Which of the crystals of space group Cm has the wanted minimum direct gap

Among 9 crystals of space group Cm, we looked for one with a minimum direct gap of 3.242 eV, allowing 0.060 eV, and evaluated the candidates one by one with r2SCAN+D3(BJ)-ATM in the unnamed plane-wave code.

The formation energy of every candidate is available from earlier calculations and is collected here.

| candidate | formation energy (eV/atom) |
|---|---|
| Sc2AlGaN4 | -1.4705 |
| In2SiGeO7 | -2.1957 |
| B6PN5 | -0.8370 |
| Al7AsP6 | -0.7116 |
| Sc2AlInN4 | -1.3847 |
| Ga7AsP6 | -0.5089 |
| AlIn5As2P4 | -0.4158 |
| AlGaIn4As6 | -0.4167 |
| In7AsP6 | -0.3656 |

In earlier results for crystals of space group Cm, the minimum direct gap was mostly smaller where the formation energy was higher. The search uses this as a guide.

The search began with AlGaIn4As6, with a result of 0.573 eV. Since the result is too low, we chose In2SiGeO7, whose formation energy is lower at -2.1957 eV/atom, and obtained 3.244 eV. The result falls within the tolerance, so this is the crystal the search was looking for.